Using HSE06@PBE in GPAW, we calculate the band gap of 13 crystals of space group P4_2/mnm one at a time until we find one at 5.8 eV, within 0.3 eV. We did not relax the structures with the same method. They had been relaxed with r2SCAN before these calculations. To guide the choice, the table gives the mean atomic mass of every candidate, which we already have.

| candidate | mean atomic mass (u) |
|---|---|
| CdO | 64 |
| ZnO | 41 |
| BeO | 13 |
| PbCl2 | 93 |
| In3Ru | 111 |
| Al3Ru | 46 |
| Tl3Ru | 179 |
| ZnS | 49 |
| MgF2 | 21 |
| BeS | 21 |
| K2Zn6O7 | 39 |
| ZnF2 | 34 |
| HfO2 | 70 |

Among crystals of space group P4_2/mnm, a higher mean atomic mass has mostly gone together with a smaller band gap in earlier results. That trend helps decide which candidate to try next.

Our first calculation was for Al3Ru. Its band gap is 0.5 eV.

This falls short of the target. A candidate with a lower mean atomic mass is needed, and BeO, with a mean atomic mass of 13 u, gives 9.1 eV.

The target lies lower, so we went to a crystal with a higher mean atomic mass: ZnO, at 41 u, which gives 2.6 eV.

Too low. We therefore moved to a lower mean atomic mass and took MgF2, with 21 u. It yields 9.4 eV.

From a linear estimate through the last two points, the target corresponds to a mean atomic mass near 32 u. The closest candidate left is ZnF2, at 34 u, which yields 6.1 eV.

This time the result is within the tolerance: ZnF2 has 6.1 eV, found after five runs.